For TaNbAl12Mo2 (Pmmm), the biaxial strain in the (001) plane was sought at which the mean nearest-neighbour distance equals 2.699 Å to within 0.008 Å, using VASP 6.6.1 with r2SCAN. No settings other than -3, -1.5, 0, +1.5 and +3 % are accessible in the calculations.

Starting at 0 % gave 2.684 Å. It is known that stretching a crystal usually moves its atoms apart. Because the current value is too low, +3 % was chosen next, and it yielded 2.759 Å. With the target between the values at 0 % and +3 %, an intermediate setting of +1.5 % was chosen. This yielded 2.723 Å. Neither 0 % nor +1.5 % gives a result within the tolerance of the target, although 2.699 Å lies between the two. No further settings are available between them. The best result is 2.684 Å, obtained with 0 %, and the target corresponds to about +0.6 % on a straight line between the two results.